# Finding a wanted minimum direct gap among crystals that contain aluminium

Here we go through 15 crystals that contain aluminium, calculating the minimum direct gap of one at a time with vdW-DF-C09 in SIESTA 5.4.2, until one reaches 2.99 eV within 0.20 eV. The mean nearest-neighbour distance of each candidate is known from previous calculations and is given in the table.

\begin{tabular}{lrr}
\hline
candidate & structure & mean nearest-neighbour distance (Å) \\
\hline
Ba2TaAlO6 & Fm-3m & 2.147 \\
Al4Se3S & P3m1 & 2.440 \\
Al2O3 & P3\_121 & 1.748 \\
Al3AsPN & Imm2 & 2.201 \\
AlBN2 & P-6m2 & 1.671 \\
AlSb & zinc blende & 2.684 \\
AlP & wurtzite & 2.382 \\
Hf2Al2O7 & C2/m & 1.831 \\
MgAl2SiO6 & P-6m2 & 1.806 \\
AlIn3As4 & P-43m & 2.553 \\
YSc2Al2N5 & I4mm & 2.101 \\
Al2TeSe & R3m & 2.572 \\
Zr2Al2O7 & C2/m & 1.834 \\
LiAlO2 & R-3m & 1.978 \\
AlBO3 & R-3c & 1.499 \\
\hline
\end{tabular}

Earlier work on crystals that contain aluminium shows that their minimum direct gaps mostly fall as their mean nearest-neighbour distances grow, so the mean nearest-neighbour distance of a candidate is a fair guide to its minimum direct gap.

The search begins with Al3AsPN. Its calculated minimum direct gap is 0.47 eV. That falls short. A crystal with a smaller mean nearest-neighbour distance is next, namely AlBN2 at 1.671 Å, giving 3.04 eV. This crystal meets the target of 2.99 eV, so the search stops after two runs.